Calculations at the HSE06+D3(BJ) level with VASP were used to find the biaxial strain in the (0001) plane for which the density of InSe (R3m) equals 5.871 g/cm³ to within 0.010 g/cm³. Runs can be performed only at the settings -3, -2, -1 and 0 %, and no intermediate values are accessible.

A first run at -3 % gave 5.960 g/cm³.

The value obtained so far was too high. Since stretching a crystal usually lowers its density, the search moved to -2 %, which gave 5.875 g/cm³. With this value, the target is reproduced within the tolerance, and the search was terminated.